The question is which of 8 single layers that contain selenium has an electron affinity of 3.943 eV, within 0.050 eV. I calculate the electron affinity with MS2 in GPAW, one candidate at a time. The geometries are those relaxed with r2SCAN, a separate step with another method.

The band gap of each candidate is known from earlier calculations and appears in the table below.

```
candidate,band gap (eV)
Hf2TeSeS2,0.638
MoSeS,1.509
Ga8Te2Se5S,2.172
WSeS,1.667
WMoSe4,1.459
HfSeS,1.110
Ga8Se5S3,2.490
VSeS,0.518
```

Among single layers that contain selenium, a larger band gap mostly goes with a smaller electron affinity, according to earlier results. That guides which candidate I try. The first candidate is VSeS, with an electron affinity of 5.522 eV. Since the result lies above the target, I pick Ga8Te2Se5S, whose band gap is larger at 2.172 eV. It gives 3.698 eV. That is too low, so I take a crystal with a smaller band gap next: WSeS, whose band gap is 1.667 eV. It gives 3.866 eV. A straight line through the last two results puts the target at a band gap of about 1.436 eV. Of the crystals left, WMoSe4 comes nearest (1.459 eV), and it gives 3.946 eV. This meets the target 3.943 eV within the tolerance, and the search ends with this crystal.